## Adjustment of biaxial strain in the (0001) plane to set the Poisson's ratio of RbYS2 (R-3m)

For RbYS2 (R-3m), the biaxial strain in the (0001) plane is adjusted until the calculated Poisson's ratio lies within 0.001 of 0.249. All runs use PBEsol in Quantum ESPRESSO 7.5. Runs can be performed at -3, -2, -1 and 0 %, and at no other setting.

The first run, at 0 %, gives 0.243.

With -1 %, the next run gives 0.249. This setting was chosen because the first run, made at the outermost available setting, gave a value below the target, which leaves settings on one side only.

The tolerance is met, and no further runs are needed. The search took two runs.